# Screening crystals that contain gallium for a target band gap

Goal: find which of 13 crystals that contain gallium has a band gap of 1.249 eV, within 0.100 eV. We calculate the band gap one candidate at a time with LDA in SIESTA. Before these calculations, another method, PBEsol, relaxes the crystal structures. We already have the mean atomic mass of each candidate, listed here:

| candidate | mean atomic mass (u) |
|---|---|
| Al3Ga2As4N (I-4m2) | 53 |
| Ga2InC2 (I4/mmm) | 56 |
| Ga4PN3 (P-43m) | 44 |
| Al2GaN3 (I-4m2) | 28 |
| GaIn3P4 (R3m) | 67 |
| Al2GaIn2N5 (Imm2) | 42 |
| Al2GaInN4 (P3m1) | 37 |
| GaNi2Cu (Heusler) | 63 |
| Ga5SbP4 (I-4m2) | 59 |
| Ga3NiRu2 (P-3m1) | 78 |
| ScAlGa2N4 (P-42m) | 33 |
| GaAuTe2 (I4/mcm) | 130 |
| ScGa2InN4 (P3m1) | 44 |

Within crystals that contain gallium, earlier results show that a higher mean atomic mass mostly means a smaller band gap. The search relies on this rule for these crystals only.

First candidate: Al2GaInN4. Its band gap comes out at 1.416 eV.

That is too high, so we move to a crystal with a higher mean atomic mass: Al2GaIn2N5, at 42 u. It gives 1.194 eV.

This crystal fits 1.249 eV, so the search closes after two runs.